The task is to find which of 13 crystals that contain nitrogen has a density of 13.12 g/cm³, within 0.10 g/cm³. We shall calculate the density with rev-vdW-DF2 in CP2K, taking one candidate after another.

Before we start, here is the mean atomic mass of each candidate, which is known in advance.

| candidate | structure | mean atomic mass (u) |
|---|---|---|
| ZrTiN2 | P4/mmm | 42 |
| B2PN | R3m | 17 |
| ScGaN2 | R-3m | 36 |
| B4As3N | P-43m | 35 |
| V2PN | R-3m | 37 |
| YAl2In3N6 | Cm | 48 |
| RuPbN2 | R3m | 84 |
| AlAuN2 | R3m | 63 |
| SiGe4PbN8 | C2/m | 46 |
| Sc3InN4 | C2/m | 38 |
| TaMoN | P4/nmm | 97 |
| ZrTi2N3 | Immm | 38 |
| Al2Ga3InN6 | P31m | 38 |

Among crystals that contain nitrogen, a higher mean atomic mass has mostly gone with a higher density in earlier results, and this helps us decide what to try next.

We start with B2PN, whose density comes out as 3.11 g/cm³. Since the value is too low, we look for a higher mean atomic mass. TaMoN has 97 u, and its result is 13.10 g/cm³. This lies within the tolerance, so we have found our crystal after two runs.